**Comparing crystals of space group C222_1 that contain oxygen against a target effective electron mass**

The aim is to find, among 8 crystals of space group C222_1 that contain oxygen, a crystal with an effective electron mass of 0.287 mₑ within 0.030 mₑ. Candidates are calculated one after another with PBEsol in GPAW. For each candidate, the band gap is already available from earlier calculations.

```
candidate  band gap (eV)
TaAl3O7              2.9
SnSiO4               3.0
Na2ZnSiO4            3.2
Sc3TaO7              3.4
Na2ZnSnO4            1.7
Na2ZnPbO4            0.9
SiCO4                6.4
Y3TaO7               3.5
```

For crystals of space group C222_1 that contain oxygen, earlier results suggest that the band gap and the effective electron mass tend to rise together. Candidates with a larger band gap are therefore expected to have a larger effective electron mass.

We start with SiCO4, which gives 0.571 mₑ. To bring the value down, the search moves to a smaller band gap. With 3.5 eV, Y3TaO7 is chosen, and it gives 1.110 mₑ. Against expectation, Y3TaO7 gives a value further from the target, so the band gap is only part of the picture. The search continues. Since the value is too high, we turn to Na2ZnPbO4, with a smaller band gap of 0.9 eV. The result is 0.287 mₑ. This crystal meets the target within the tolerance, which ends the search after three runs.